# Biaxial strain in the (0001) plane needed for SiO2 (P3_121) to reach a target minimum direct gap

The objective was a minimum direct gap of 5.80 eV (tolerance 0.01 eV) for SiO2 (P3_121), adjusted through the biaxial strain in the (0001) plane. Runs were done in VASP with PBE+D4. The crystal structures had been relaxed with PBE beforehand. The calculations could be set up at -0.75, 0, +0.75 and +1.5 % and at no other settings.

At 0 %, the initial run yielded 5.85 eV.
Too high. A further run at +0.75 % was made to establish the direction and returned 5.83 eV.
A linear estimate from the last two results put the target at about +1.88 %. The run was made at +1.5 %, the closest setting, and gave 5.80 eV.
The tolerance was met, and the search ended here.

All runs from the steps above were collected in the table below, earliest first.

\begin{tabular}{lr}
\hline
strain (\%) & minimum direct gap (eV) \\
\hline
0 & 5.85 \\
0.75 & 5.83 \\
1.5 & 5.80 \\
\hline
\end{tabular}